PBEsol calculations in GPAW, done one candidate at a time, are used to find which of 12 crystals of space group Fm-3m has a Drude plasma energy within 0.200 eV of 9.029 eV.

The table below gives the volume per atom for each candidate, taken from earlier calculations.

| candidate | volume per atom (Å³) |
|---|---|
| RbNa3 | 47.1 |
| NbMo3 | 15.8 |
| Nb3Mo | 16.8 |
| K3Li | 55.1 |
| TaW3 | 16.1 |
| AlAg3 | 16.3 |
| Ta3W | 17.1 |
| AlCu3 | 12.1 |
| Rb3Na | 70.1 |
| KLi3 | 32.0 |
| TiZn3 | 14.1 |
| AlMo3 | 15.1 |

Earlier results for crystals of space group Fm-3m show that those with a larger volume per atom mostly have a lower Drude plasma energy, and we use this to guide the choice. Starting with RbNa3, we obtain 4.071 eV. The result is too low. Going to a smaller volume per atom leads us to AlCu3 (volume per atom 12.1 Å³), with a result of 9.140 eV. After two runs, AlCu3 gives 9.140 eV, which meets the target of 9.029 eV.